PBE0@PBE calculations in GPAW 26.7.0 are run on 9 sheets that contain selenium, one at a time, until one shows an electron affinity of 4.25 eV within 0.04 eV. Before these calculations, the structures were relaxed with PBE+D3(BJ). Earlier calculations give the band gap of each candidate:

\begin{tabular}{lrr}
\hline
candidate & form & band gap (eV) \\
\hline
Bi2Te2Se & 2 layers & 1.2 \\
Mo2Se3S & 2 layers & 2.2 \\
Bi4Te2Se3S & single layer & 1.9 \\
PtSnSe2S2 & 2 layers & 2.2 \\
W2SeS3 & 2 layers & 2.5 \\
MoSe2 & 5 layers & 1.9 \\
In3Se2S & single layer & 3.1 \\
WMoSe4 & 2 layers & 2.3 \\
Sb2Se3 & turned 180°, Se over a deeper Se & 0.9 \\
\hline
\end{tabular}

In earlier results on sheets that contain selenium, the electron affinity was mostly smaller for those with a larger band gap. This trend guides the choice. The search starts with MoSe2, which yields 3.52 eV. To raise the value, the next choice has a smaller band gap: Sb2Se3, with 0.9 eV, giving 4.49 eV. By a linear estimate, the target corresponds to a band gap of about 1.1 eV. The next candidate is Bi2Te2Se, nearest at 1.2 eV, which gives 4.26 eV. That matches the target of 4.25 eV, and the search among the crystals stops here.